Adjusting biaxial strain in the (001) plane to reach a chosen density in SiGe5N8 (Pm)

Using VASP 6.6.1 with PBEsol, the search determines the biaxial strain in the (001) plane at which the density of SiGe5N8 (Pm) equals 4.802 g/cm³, within a tolerance of 0.020 g/cm³. Runs are possible only at the following settings: -3, -1.5, 0, +1.5 and +3 %.

The first run, at 0 %, gives 4.964 g/cm³.
The latest result is too high. The next setting is taken from the side indicated by the fact that stretching a crystal usually lowers its density, so the search proceeds to +1.5 %, where the value is 4.878 g/cm³.
A linear estimate based on the last two runs gives about +2.8 %, and the run at the nearest available setting, +3 %, results in 4.796 g/cm³.
Since the result falls inside the tolerance, the search is complete after three runs.